Calculations with PBEsol in the unnamed code are used to locate the biaxial strain in the (100) plane at which MnFe2Ni3 (C2/m) has a mean nearest-neighbour distance of 2.4382 Å, within 0.0006 Å. Calculations are available only at -1.5, -1, -0.5 and 0 %.

The search starts at 0 %, where the result is 2.4510 Å. It is known that stretching a crystal usually moves its atoms apart. Given a result that is too high, the search continued with -1 %, which gave 2.4436 Å.

A straight line through the last two runs reaches the target at about -1.73 %. The nearest available setting is -1.5 %, which gives 2.4381 Å. This meets the target 2.4382 Å within the tolerance, and no further run is needed.